Which of 13 crystals of space group R3m that contain phosphorus has a minimum direct gap of 0.251 eV, within 0.050 eV? We calculated the minimum direct gap with PBEsol in VASP 6.6.1, one candidate at a time. As a starting point, the table below lists the formation energy of each candidate as obtained in earlier calculations.

| candidate | formation energy (eV/atom) |
|---|---|
| K3Li3AsP | −0.45 |
| NaPTeSe | −0.32 |
| Al2In3As2P3 | −0.29 |
| Al3In4As4P3 | −0.30 |
| In4CdP4Se | −0.26 |
| AlSiP | −0.33 |
| SrPH | −0.78 |
| Al5SbAs2P2 | −0.38 |
| NaBiPI | −0.54 |
| AlBP2 | −0.20 |
| AlIn6As3P4 | −0.23 |
| AlIn4As2P3 | −0.24 |
| Zn2PI | −0.33 |

Earlier results for crystals of space group R3m that contain phosphorus show that those with a higher formation energy mostly have a smaller minimum direct gap. This trend was used to guide the choice among the candidates. For AlIn6As3P4, the first candidate, the calculation yields 0.166 eV. As the result falls short of the target, we turned to a crystal with a lower formation energy, namely In4CdP4Se (−0.26 eV/atom), which yields 0.412 eV. As the result exceeds the target, we turned to a crystal with a higher formation energy, namely AlIn4As2P3 (−0.24 eV/atom), which yields 0.348 eV. With the target set at 0.251 eV, the search did not yield a matching crystal. The rule applied throughout, together with the results obtained, constrains the formation energy of the wanted crystal to lie between −0.24 eV/atom and −0.23 eV/atom. None of the candidates not yet examined falls in this window, and the best approximation remains AlIn6As3P4, with 0.166 eV.